Tuning the band gap of Na4B2O5 (C2/c) by biaxial strain in the (100) plane

For Na4B2O5 (C2/c), which biaxial strain in the (100) plane gives a band gap of 5.30 eV within 0.01 eV? Calculations with HSE06@PBE in GPAW decide. Structures: relaxed with PBE before these calculations. Restriction: the setting is limited to -1, 0, +1 and +2 %.

Run 1 (-1 %): 5.48 eV.

Since the first run already sat at an end of the range and came out too high, every remaining candidate lies on one side of it. Next: +1 %. Result: 5.30 eV. That meets the target of 5.30 eV within the tolerance, so no further run is needed.